Biaxial strain in the (100) plane required for a target in-plane stress in La2LuYO6 (Pm)

The question considered is which biaxial strain in the (100) plane brings the in-plane stress of La2LuYO6 (Pm) to −4.015 GPa, with a tolerance of 0.400 GPa. It is answered by PBE calculations in the unnamed code. Results exist for the settings -1.6, -0.8, +0.8 and +1.6 % only. Intermediate settings were not computed.

A first calculation at +0.8 % gives 1.727 GPa.

As more stretching needs more tensile stress, and the value obtained so far was too high, the search continued with −1.6 %. The result was −3.836 GPa.

This value lies within the tolerance of the target, and the search stops after two runs.